## Crystals of space group C2/c that contain oxygen screened for a target band gap

The question is this. Which of 8 crystals of space group C2/c that contain oxygen has a band gap of 1.612 eV, within 0.050 eV? The band gap is calculated for one candidate at a time, with r2SCAN+D3(BJ) in the unnamed code.

Each candidate's volume per atom is available from earlier calculations. These values appear in the table that follows.

```
candidate   volume per atom (Å³)
HgH3CSO3                    12.3
Na2Al3AgO6                   9.7
Sr2ScTaO6                   13.0
FeC5O5                      15.0
H4C4NO                       9.0
Ta2O5                       11.9
V2O5                        10.1
ScTaO4                      10.9
```

Earlier results suggest a rule that holds for crystals of space group C2/c that contain oxygen. Where the volume per atom is larger, the band gap is mostly larger as well. We follow this rule in choosing candidates. First, FeC5O5 is calculated. Its band gap is 3.867 eV. This is too high. The next candidate should have a smaller volume per atom. We take V2O5, with a volume per atom of 10.1 Å³. It gives 1.644 eV. With this result the target is met. The search ends here.